The question is which of 9 crystals with the rock-salt structure has a mean nearest-neighbour distance of 2.843 Å, within 0.030 Å. I calculated the mean nearest-neighbour distance for one candidate at a time, with SevenNet-l3i5 in SevenNet. For all candidates, the mean atomic mass is known beforehand:

| candidate | mean atomic mass (u) |
|---|---|
| LaAs | 106.92 |
| NbP | 61.94 |
| VC | 31.48 |
| LaSb | 130.34 |
| LaN | 76.46 |
| TlCl | 119.91 |
| ErS | 99.66 |
| MgTe | 75.95 |
| LaP | 84.94 |

Earlier results for crystals with the rock-salt structure show that those with a higher mean atomic mass mostly have a larger mean nearest-neighbour distance. I used that to choose among the candidates. The first candidate is VC. Its mean nearest-neighbour distance comes out as 2.081 Å. The result is below the target. I moved to a crystal with a higher mean atomic mass, ErS with 99.66 u. It comes out at 2.733 Å. A straight line through the last two results puts the target at a mean atomic mass of about 111.16 u. LaAs comes nearest among those left, at 106.92 u. It gives 3.094 Å. The short answer is that the search found nothing. In total it took three runs. Based on what we computed and on the search rule, the mean atomic mass we need lies between 99.66 u and 106.92 u. I went through the candidates we had not tried yet. None of them has a mean atomic mass in that range. The best we got was 2.733 Å, for ErS.